Screening crystals of space group P2_1/c for a target minimum direct gap

One candidate at a time, the minimum direct gap is calculated with PBE in VASP 6.6.1 until one of 14 crystals of space group P2_1/c gives 3.29 eV within 0.10 eV. Candidates with their known mean atomic mass:

```
candidate	mean atomic mass (u)
SnSe2O6	41.41
HfSnS4	70.91
Ba2Bi2O5	85.85
NbInO4	45.29
K3GaSe3	60.56
Y2MgZrO6	38.93
Ca3WO6	40.01
MgSiO3	20.08
K2Li3GaO4	23.27
MgGeN2	31.24
LiCoF4	23.64
Na2ZnS2	35.10
KSb	80.43
BaPSe3	81.04
```

The choice of candidate relies on earlier results for crystals of space group P2_1/c, in which a higher mean atomic mass mostly came with a smaller minimum direct gap.

Run 1: K3GaSe3. Result 2.18 eV. A lower mean atomic mass should raise the result. Candidate Ca3WO6 (40.01 u) gives 3.37 eV. This crystal meets the target within tolerance, found after two runs. End of search.